# Target refractive index at 589 nm for SnS2 (P6_3mc): search over the pressure

We search for the pressure that brings the refractive index at 589 nm of SnS2 (P6_3mc) to 2.98 ± 0.02. All runs use TASK in VASP. The crystal structures were relaxed beforehand with r2SCAN+D3(BJ). Only the settings 0, 2, 4, 6 and 8 GPa can be used.

A first calculation at 0 GPa yields 2.66. The starting setting was at the edge of the range, and its value is too low. So the search can only move one way. Next is 2 GPa, with a result of 2.77. A straight line through the last two runs reaches the target at about 5.8 GPa. The nearest available setting is 6 GPa. It gives 2.92. A linear estimate from the last two runs puts the target near 7.6 GPa. We run at 8 GPa, the closest setting, and get 2.98. This lies within the tolerance. The search stops here, after four runs.